The aim is to find the biaxial strain in the (001) plane that brings the mean nearest-neighbour distance of GaMo6As (Pm-3) to 2.557 Å with a tolerance of 0.002 Å. Calculations are carried out at the PBE level in VASP. Runs are available exclusively at -2, -1, 0, +1 and +2 %, and no intermediate settings were examined.

The search begins at 0 %, where the value is 2.553 Å. The present value is too low. Because stretching a crystal usually moves its atoms apart, the appropriate next setting is +2 %, and this yields 2.563 Å. From a linear estimate through the last two points, the target should lie at roughly +0.8 %. At +1 %, the closest available setting, we obtain 2.558 Å. This value meets the target within the tolerance, and no further calculations are required.